To locate the strain along [0001] under uniaxial stress that brings the density of Sc3InO6 (R3) to 4.691 g/cm³ (tolerance 0.004 g/cm³), we carried out a series of MACE-MPA-0 calculations with MACE. Calculations are available only at the following settings: -3.6, -2.4, -1.2 and 0 %.

An initial calculation at 0 % yields 4.663 g/cm³.

Because stretching a crystal usually lowers its density, a value that is too low indicates on which side the target lies. The next run was therefore made at -2.4 % and yielded 4.721 g/cm³.

Drawing a straight line through the two most recent runs gives an estimate of about -1.2 %. The nearest setting available is -1.2 %, which yields 4.692 g/cm³.

With the target of 4.691 g/cm³ reproduced within the tolerance, the search is complete.